Finding the biaxial strain in the (001) plane at which NbC (rock salt) reaches a target density

The question addressed here is the biaxial strain in the (001) plane needed for the density of NbC (rock salt) to reach 7.81 g/cm³ within 0.01 g/cm³. It is answered by PET-OMat-S calculations run in UPET 0.3.1. Calculations are available only at -2.4, -1.6, -0.8 and 0 %.

Beginning at 0 %, the calculation returns 7.62 g/cm³. So far the value is too low. It is known that stretching a crystal usually lowers its density. The next run accordingly used -0.8 % and obtained 7.72 g/cm³.

From a linear estimate through the last two points, the target lies at about -1.52 %. The next run therefore uses -1.6 % and gives 7.81 g/cm³. The result is close enough to 7.81 g/cm³ to lie within the tolerance, so the search stops here.